The minimum direct gap of MgSiO3 (Cmcm) is to reach 6.93 eV, within 0.02 eV, by a suitable choice of strain along [100] under uniaxial stress. Calculations with HSE06 in VASP find it. Only the settings -1.2, 0, +1.2 and +2.4 % can be used for runs.

A first run at 0 % yields 7.10 eV.

Too high. A single run does not tell the direction, so we try +2.4 % as well and get 6.73 eV.

Drawing a straight line through the last two points puts the target near +1.1 %. We run the nearest setting, +1.2 %, and get 6.92 eV.

The result meets the target 6.93 eV within the tolerance, so no further run is needed.